## The minimum direct gap of MgZn4O5 (I-4m2) as a function of pressure

At which pressure does the minimum direct gap of MgZn4O5 (I-4m2) reach 1.24 eV, within 0.01 eV? We answer this with PBEsol calculations in SIESTA 5.4.2. These calculations start from structures relaxed with r2SCAN. The calculations can be set up for the following settings and no others: 0, 2.5, 5 and 7.5 GPa.

The search begins at 2.5 GPa, with a result of 1.21 eV. The result falls short of the target. A second run at 0 GPa is needed to see the trend, and it yields 1.18 eV. The last two runs define a line that meets the target near 5.0 GPa. Running at 5 GPa, the nearest setting, gives 1.24 eV. The result lies within the tolerance, and the target of 1.24 eV is met after three runs.